### Crystals that contain beryllium screened by minimum direct gap

The aim is to find, among 16 crystals that contain beryllium, one with a minimum direct gap of 2.2 eV, within 0.2 eV. Candidates are calculated one after another with r2SCAN in VASP 6.6.1. Previous calculations provide the volume per atom for all candidates:

| candidate | structure | volume per atom (Å³) |
|---|---|---|
| BeTeO4 | I-4 | 14.807 |
| La2BeSb2Se | P-6m2 | 36.339 |
| ZnBeSe2 | I-42d | 19.805 |
| BeS | rock salt | 12.425 |
| BeMoO4 | F-43m | 19.741 |
| CaBe2P2 | P-3m1 | 16.063 |
| MgBe2N2 | P-3m1 | 7.576 |
| Zn2BeS3 | P3m1 | 17.849 |
| BeCd5Se3S3 | P3m1 | 25.302 |
| ZnBe2H6 | C222 | 9.961 |
| ZnBeSn2As4 | I-42m | 23.752 |
| KBe2BH2O3 | R32 | 11.106 |
| Be2SeS | I-42d | 15.800 |
| Be3Cd3SeS5 | P3m1 | 20.132 |
| BeSnSb2 | I-42d | 28.259 |
| Zn3BeS4 | P3m1 | 18.304 |

Previous results for crystals that contain beryllium suggest a link: a larger volume per atom mostly comes with a smaller minimum direct gap. The choice of candidates follows this.

First comes ZnBeSe2, with a minimum direct gap of 3.2 eV. Too high. The search moves to a larger volume per atom and takes BeCd5Se3S3 (25.302 Å³). Its result is 1.2 eV. Joining the last two results by a straight line suggests a volume per atom of about 22.553 Å³. ZnBeSn2As4, at 23.752 Å³, is the nearest remaining candidate and gives 0.6 eV. The result for ZnBeSn2As4 moved away from the target, against the rule of thumb. So the volume per atom is not all that counts. The search goes on. Since the value is too low, Be3Cd3SeS5 is chosen next for its smaller volume per atom, 20.132 Å³. It gives 2.1 eV. This is the crystal the search was aiming for.